For Fe (bcc), the biaxial strain in the (110) plane is sought at which the density equals 8.755 g/cm³ to within 0.020 g/cm³. Each run uses LDA in GPAW 26.7.0. The available settings are limited to 0, +1, +2 and +3 %.

At +2 %, the first run yields 8.640 g/cm³. The value so far is too low. Since stretching a crystal usually lowers its density, the next setting is 0 %, which gives 8.850 g/cm³.

A straight line through the two latest runs meets the target at roughly +0.9 %. The next run is therefore at +1 %, the nearest available setting, giving 8.742 g/cm³. This meets the target of 8.755 g/cm³ within the tolerance, and no further runs are needed.